This search determined the pressure at which the density of CoSi2 (fluorite) equalled 5.217 g/cm³ within 0.020 g/cm³, using r2SCAN in VASP. The available settings were limited to 0, 5, 10 and 15 GPa, and no runs were made at other values.

The run at 0 GPa came first and gave 5.096 g/cm³.
5 GPa was tried next and gave 5.219 g/cm³. It had been chosen because the value was too low and because pressure raises the density.
This met the tolerance, and the search stopped after two runs.
By interpolation between the runs, a result of exactly 5.217 g/cm³ would correspond to about 4.92 GPa.